# Screening crystals of space group P3m1 that contain platinum by elastic constant C13

One candidate at a time, calculations with r2SCAN in the unnamed plane-wave code determine the elastic constant C13 until one of 8 crystals of space group P3m1 that contain platinum gives 121 GPa within 3 GPa. Each candidate already has a calculated formation energy from earlier work, listed here:

| candidate | formation energy (eV/atom) |
|---|---|
| TiAl2Pt | -0.45 |
| CuPtIrRu | 0.06 |
| AlCuPt | -0.37 |
| Pt2RhIr | 0.04 |
| Al2CuPt | -0.29 |
| AgPt2Ru | 0.17 |
| Al3CuPt | -0.66 |
| AlCuPt2 | -0.36 |

For crystals of space group P3m1 that contain platinum, earlier results link a higher formation energy to a higher elastic constant C13 in most cases. The choice of the next candidate follows this trend.

A calculation for AlCuPt2, the first candidate, gives an elastic constant C13 of 126 GPa. The result exceeds the target. The search moves to a lower formation energy and takes AlCuPt (-0.37 eV/atom), which gives 122 GPa. This crystal is the one the search looks for, so the search stops here.